The question addressed here is which biaxial strain in the (001) plane gives Th2SbN2 (I4/mmm) a volume per atom of 21.983 Å³, with a tolerance of 0.040 Å³. The answer is obtained from r2SCAN calculations in the unnamed code. Runs can be carried out at -3, -2, -1 and 0 % only.

Starting at 0 %, the value obtained is 22.808 Å³.

At this stage the result is too high. It is known that stretching a crystal usually gives it more volume. The search therefore moves to -2 %, where the calculated value is 22.256 Å³.

Fitting a straight line to the two most recent runs gives an estimate of about -3.0 %. The nearest setting that can be used is -3 %, where the result is 21.979 Å³.

This value agrees with the target of 21.983 Å³ within the tolerance, so no further run is required.